The question here is at which biaxial strain in its plane the film height of GaIn3S4 (single layer) reaches 5.166 Å, within 0.004 Å. We'll answer it with PBEsol calculations in GPAW. We can only run it at -1, -0.5, 0, +0.5 and +1 %, so those are the settings to pick from.

At 0 %, the result is 5.147 Å. The value is below the target, but one run doesn't tell us which way to move. At −0.5 % we get 5.168 Å.

That lands inside the tolerance around the target of 5.166 Å, so we stop. For the record, interpolation between the runs puts exactly 5.166 Å at about −0.452 %.